## The pressure at which Rh (fcc) attains a chosen density

Here the question is at which pressure the density of Rh (fcc) comes to 12.70 g/cm³ (within 0.04 g/cm³). Calculations with PET-MAD-S 1.6 in UPET provide the answer. Runs are available at 0, 5, 10 and 15 GPa and at no other settings.

Our first calculation was done at 0 GPa. It yields 12.43 g/cm³. The value so far is too low. Since pressure raises the density, the next run moved to 10 GPa, which gave 12.91 g/cm³. From a straight line through the last pair of results, the target should be reached near 5.6 GPa. The nearest setting available to us is 5 GPa, and it yields 12.68 g/cm³. This is within the tolerance of the target value, so the search ends here after three runs.